We seek the biaxial strain in the (001) plane for which the density of NaLaTi2O6 (I-42m) equals 5.21 g/cm³ within 0.02 g/cm³. The calculations are done with PBEsol using CP2K 2026.2. Runs were possible only at the settings -2.4, -1.2, 0, +1.2 and +2.4 %.

We begin at 0 %. The result is 5.12 g/cm³. The result so far is too low. It is known that stretching a crystal usually lowers its density. The next run therefore uses -2.4 %. It gives 5.28 g/cm³.

Fitting a straight line to the last two runs points to about -1.3 %. We take -1.2 % as the nearest option. The result is 5.20 g/cm³. The result falls within the tolerance. In total, the search took three runs.